A mean nearest-neighbour distance of 1.906 Å, within 0.040 Å, is sought among 10 crystals that contain aluminium. The mean nearest-neighbour distance of each candidate is obtained separately from a PBE calculation in Quantum ESPRESSO.

What is known beforehand is the mean atomic mass of each candidate, as given below.

| candidate | structure | mean atomic mass (u) |
|---|---|---|
| Al7Ir3WMo | P312 | 87.11 |
| Al4AsP3O16 | I-4 | 22.16 |
| LuTiAl2O6 | P4/mmm | 37.28 |
| Al4BAs5 | R3m | 49.33 |
| Al2BAsN4 | Pm | 24.47 |
| LiAlTe2 | R-3m | 72.28 |
| AlP | P6_3/mmc | 28.98 |
| Al3InN4 | Cmmm | 31.47 |
| AlGaO3 | R3c | 28.94 |
| Al5In | P2/m | 41.62 |

For crystals that contain aluminium, earlier calculations indicate that where the mean atomic mass is higher, the mean nearest-neighbour distance is mostly larger as well. This trend steers the search.

The crystal Al4AsP3O16 comes first, and its mean nearest-neighbour distance turns out to be 1.614 Å.

As the result is too low, the search moves to a higher mean atomic mass and takes LuTiAl2O6 (37.28 u), which comes out at 1.974 Å.

By a linear estimate from the last two results, the target corresponds to a mean atomic mass near 34.42 u. The closest remaining candidate is Al3InN4 (31.47 u), which yields 2.083 Å.

The result for Al3InN4 moved away from the target, against the rule of thumb, so the mean atomic mass is clearly not all that counts. The search continues nonetheless. As the result is too high, the search moves to a lower mean atomic mass and takes Al2BAsN4 (24.47 u), which comes out at 1.767 Å.

A linear estimate through the previous two points places the target at a mean atomic mass near 27.55 u. Of the untried candidates, AlGaO3 with 28.94 u lies closest and comes out at 1.902 Å.

The value is close enough to the target of 1.906 Å, so the search ends with this crystal.